Among 11 films with (10-10) faces, a crystal with an electron affinity of 3.090 eV, within 0.090 eV, is sought. Calculations with PBE0@PBE in GPAW 26.7.0 are carried out for one candidate after another. The structures used here were obtained beforehand by relaxation with PBE. The following table lists the candidates together with their band gap, taken from earlier calculations.

```
candidate        crystal structure                     film  band gap (eV)
GaN(10-10)                wurtzite                    8.4 Å          3.317
AlP(10-10)                wurtzite                   16.8 Å          3.229
Zn3Se2O(10-10)                   –   10 Å, O at the surface          2.635
ZnSe(10-10)                      –  10 Å, Se at the surface          3.348
MgTe(10-10)                 P6_3mc                    8.0 Å          3.445
SiC(10-10)                  P6_3mc         10.7 Å, H-capped          4.218
GaAs(10-10)               wurtzite                   14.0 Å          2.008
Al4InN5(10-10)                   –  14 Å, In at the surface          2.429
Zn3TeSe2(10-10)                  –  10 Å, Te at the surface          2.647
Cd3Te2Se(10-10)                  –  12 Å, Se at the surface          2.399
BN(10-10)                 wurtzite                    6.6 Å          6.186
```

A trend known from earlier results for films with (10-10) faces was used: a larger band gap mostly goes with a smaller electron affinity.

1. First, SiC(10-10) is calculated, giving an electron affinity of 1.733 eV.
2. The last value lies below the target. Moving to a smaller band gap, Zn3Se2O(10-10) (2.635 eV) is calculated, and 3.963 eV is obtained.
3. A straight line through the last two results puts the target at a band gap of about 3.255 eV. Of the remaining candidates, AlP(10-10) comes closest with 3.229 eV, and it gives 3.265 eV.
4. A straight line through the last two results puts the target at a band gap of about 3.378 eV. Of the remaining candidates, ZnSe(10-10) comes closest (3.348 eV), and it gives 3.436 eV.
5. Contrary to the rule of thumb, ZnSe(10-10) lies further from the target. The band gap alone therefore does not decide the result, and the search goes on. With the result too high, MgTe(10-10) is taken next, as its band gap of 3.445 eV is larger. It gives 3.070 eV.

The target of 3.090 eV is matched within the tolerance by this crystal, and the search was closed after five runs.